# Selecting a crystal from crystals that contain niobium by its density

The density of 9 crystals that contain niobium is to be calculated with SevenNet-l3i5 in SevenNet, one candidate at a time, until one meets 5.42 g/cm³ within 0.20 g/cm³.

The table below gives the known mean atomic mass of each candidate.

| candidate | mean atomic mass (u) |
|---|---|
| ZrNb2Co7Mo3 (R3m) | 75.2 |
| Nb6PbO16 (Amm2) | 44.4 |
| TiNbAl4 (Amm2) | 41.5 |
| NbWSi3C5 (P3m1) | 42.1 |
| Mg2ScNbO6 (P4/mmm) | 28.2 |
| KNaNb2O6 (R3m) | 34.4 |
| LiScNbS4 (P2/m) | 39.0 |
| TaNb (Cmmm) | 136.9 |
| SrNbO3 (cubic perovskite) | 45.7 |

Previous results for crystals that contain niobium suggest that their density mostly rises with the mean atomic mass, being higher where the mean atomic mass is higher. This relation guided which candidates were tried.

1. We begin with LiScNbS4, which gives 3.31 g/cm³.
2. To raise the result, we choose a crystal with a higher mean atomic mass, ZrNb2Co7Mo3 at 75.2 u, which gives 9.31 g/cm³.
3. A linear estimate from the last two results places the target near a mean atomic mass of 51.7 u, so we take SrNbO3, the closest remaining candidate at 45.7 u, which yields 5.54 g/cm³.

This is the crystal that was sought, and the search ends here.